## Search for the biaxial strain in the (11-20) plane that gives SiO2 (P6_222) a target mean nearest-neighbour distance

At which biaxial strain in the (11-20) plane does SiO2 (P6_222) have a mean nearest-neighbour distance of 1.620 Å? A deviation of up to 0.001 Å is accepted. The search uses PBE calculations run in VASP. Runs are possible only at the following settings: -0.8, 0, +0.8 and +1.6 %.

The first run is made at 0 %. It gives 1.623 Å.

The last result was too high. It follows from physics that stretching a crystal usually moves its atoms apart. The search accordingly proceeds to −0.8 %. The run gives 1.620 Å.

The target of 1.620 Å is met within the tolerance. The search stops here.